### Determination of the strain along [010] under uniaxial stress that sets the minimum direct gap of Al4GaInP6 (C222)

The aim is to find the strain along [010] under uniaxial stress at which Al4GaInP6 (C222) has a minimum direct gap of 1.471 eV, within 0.006 eV. The minimum direct gap is calculated with PBEsol in VASP. The available settings are restricted to -1.5, -0.75, 0, +0.75 and +1.5 %.

At 0 %, the first calculation yields 1.484 eV.

The value is too high. With a single run the direction is unknown, so a second run follows at −1.5 %, giving 1.536 eV.

The last step moved the value away from the target. The next run is at +0.75 %, on the other side, and gives 1.456 eV.

The search stops here without success. 1.471 eV falls between the results for 0 % and +0.75 %, which are adjacent settings, and neither comes within the tolerance. The nearest value, 1.484 eV, belongs to 0 %. Interpolating linearly gives about +0.35 % for the target.